**Tuning the band gap of Sc3GaN4 (I4/mmm) through the thickness of a film with (100) faces**

The goal is to find the thickness of a film with (100) faces at which the band gap of Sc3GaN4 (I4/mmm) comes to 1.23 eV, give or take 0.02 eV. The tool for this is r2SCAN, run in the unnamed code. Runs were possible at a fixed set of values, namely 4.5, 6.7, 9 and 11.2 Å.

The first run, at 4.5 Å, gives 1.67 eV. The first result, from an end of the range, was too high. All remaining settings lie on one side of it. The next choice is 6.7 Å. That run returns 1.39 eV.

That was the right direction, just too short a step. So we push on to 11.2 Å. The result is 1.23 eV. This result is close enough to the target of 1.23 eV. The search is over after three runs.